The aim is a density of 6.35 g/cm³ (tolerance 0.01 g/cm³) for CuHgSBr (Pmma), to be reached by varying the biaxial strain in the (100) plane. Calculations use PET-MAD-S 1.6 in UPET. The accessible settings are restricted to 0, +1, +2 and +3 %.

We start at +1 % and obtain 6.41 g/cm³. The value obtained so far is too high. It is known that stretching a crystal usually lowers its density, so the search moves to +2 % and obtains 6.38 g/cm³. A straight line through the last two runs reaches the target at about +3.0 %. The nearest available setting, +3 %, gives 6.35 g/cm³. The result is close enough to the target of 6.35 g/cm³, so no further runs are needed.

Below, the runs appear in the order in which they were made.

| strain (%) | density (g/cm³) |
|---|---|
| 1 | 6.41 |
| 2 | 6.38 |
| 3 | 6.35 |